This section determines the share of Se replaced by S at which In4Se3 (Pnnm) has a formation energy of −0.474 eV/atom, to within 0.006 eV/atom, using LDA calculations in the unnamed plane-wave code. I could run the calculations only at the following settings: 0, 8.3, 58.3, 83.3 and 100 %.

I began at 0 %, which gave −0.402 eV/atom. Since the first result, taken at the outermost setting, was too high, only one direction was left to explore. The next run used 8.3 % and returned −0.409 eV/atom. The last two runs, joined by a straight line, point to about 85.4 %. I therefore calculated at 83.3 % and obtained −0.486 eV/atom. The results at 8.3 % and 83.3 % enclose the target. A run at 58.3 %, between them, gave −0.458 eV/atom. The search ended without a match. The target of −0.474 eV/atom falls between the results for the neighbouring settings 58.3 % and 83.3 %, but both lie outside the tolerance. I report 83.3 % as the closest, at −0.486 eV/atom, and linear interpolation places the target near 72.6 %.